The elastic constant C11 of AlB2N3 (I-4m2) should reach 705 GPa, within 6 GPa. The biaxial strain in the (001) plane needed for this is found by PBEsol calculations in Quantum ESPRESSO. Results can be obtained for -1.6, -0.8, 0, +0.8 and +1.6 %, but not for intermediate or other settings.

The first run, at 0 %, gives 671 GPa. The value is too low. With a single run the direction is unclear, so a second run is made at -1.6 %. It gives 738 GPa.

A straight line through the two latest results meets the target near -0.81 %, so -0.8 % is run next. It gives 704 GPa. The result meets the target of 705 GPa within tolerance, so the search stops here, after three runs.

The runs described above are collected below in the order performed.

```
strain (%)  C11 (GPa)
0                 671
-1.6              738
-0.8              704
```